At which biaxial strain in the (11-20) plane does the volume per atom of Mg3HgSe2S2 (P3m1) come to 25.507 Å³, within 0.050 Å³? The following runs with TPSS in VASP 6.6.1 settle this. Calculations are available only at the following settings: -3, -2, -1 and 0 %.

The search begins with a run at −1 %, which gives 25.598 Å³. The next run uses −3 %. It was chosen because the value so far is too high and because stretching a crystal usually gives it more volume. The result is 25.157 Å³.

Since the results at −3 % and −1 % bracket the target, we try −2 %, which lies between them, and get 25.372 Å³. The search ends without a setting inside the tolerance. The target of 25.507 Å³ falls between the results of −2 % and −1 %, two neighbouring settings, but neither lands close enough. The better of them is −1 %, at 25.598 Å³. Linear interpolation between the two results gives about −1.4 % for the target.